Search over share of Ni replaced by Cu for a given maximum zone-centre vibration frequency in Co3Ni5 (P2/m)

EAM calculations in LAMMPS are used to find at which share of Ni replaced by Cu the maximum zone-centre vibration frequency of Co3Ni5 (P2/m) equals 295 cm⁻¹, within 1 cm⁻¹. The accessible settings are limited to 0, 20, 60, 80 and 100 %, and no intermediate values can be run.

A first run at 60 % yields 306 cm⁻¹.

This is too high, and one run does not show which way to go, so a second run is made at 100 %. It gives 295 cm⁻¹.

The search is complete, since this value is within the tolerance.